The aim is to find the biaxial strain in the (100) plane at which Ca2WTeO8 (I-4) has a band gap of 3.62 eV to within 0.01 eV, using r2SCAN in GPAW. Calculations can only be run at the following settings: -3, -2, -1 and 0 %.

The run at -1 % comes out at 3.67 eV. Too high, but a single run gives no direction, so we added a run at -2 %. It gives 3.62 eV. This is close enough to 3.62 eV, and the search ends after two runs.